The task is to find the biaxial strain in the (0001) plane at which the density of MgZn7Se2S6 (P3m1) reaches 4.041 g/cm³, within 0.020 g/cm³. This is determined by calculations with PET-OMat-S in UPET. Settings other than -3, -1.5, 0, +1.5 and +3 % cannot be run.

Run 1 at -1.5 % gives 4.124 g/cm³. Given that the present value is too high and that stretching a crystal usually lowers its density, the appropriate next setting is +1.5 %. It gives 3.954 g/cm³. A straight line through the last two points meets the target at about 0.0 %, so the next run is at 0 %, the nearest available setting. It gives 4.038 g/cm³. The result is within the tolerance, so no further runs are needed. Total: three runs.